At which strain along [100] under uniaxial stress does Ag2AuSn3 (Fmm2) have a density of 10.113 g/cm³? Tolerance 0.007 g/cm³. Runs use PBEsol in Quantum ESPRESSO 7.5. We can compute at -3, -2, -1 and 0 % and at no other settings.

First run at 0 %: 10.098 g/cm³. -1 % is next, because stretching a crystal usually lowers its density and the value so far is too low. It gives 10.135 g/cm³. -1 % and 0 % are neighbours, and the target of 10.113 g/cm³ falls between their results. Neither is close enough. The search ends without a match. Best is 0 %, at 10.098 g/cm³. Linear interpolation gives about -0.4 % for the target.